At which isotropic strain does the pressure of Ce (fcc) come to -0.9 GPa, within 0.4 GPa? Calculations with PBE, performed in the unnamed code, are used to answer this. Calculations are available only at the following settings: -4.66, -1.95, -0.61 and +0.86 %.

At -0.61 %, the initial run gives 0.7 GPa.

The value so far is too high. Since compressing the lattice raises the pressure, the next run uses +0.86 %, which gives -0.9 GPa.

This is within the tolerance of the target, and the search ends.